Which biaxial strain in the (0001) plane brings the density of MoTeSe (P6_3mc) to 7.68 g/cm³, within 0.01 g/cm³? Calculations with PET-OMat-S+D3(BJ), done in UPET, settle this. The choice of setting is limited to -1, -0.5, 0, +0.5 and +1 %.

First run at −0.5 %. Result: 7.74 g/cm³. Result so far: too high. From physics, stretching a crystal usually lowers its density. The search therefore continues with 0 %, which gives 7.68 g/cm³. This is within the tolerance. The search ends.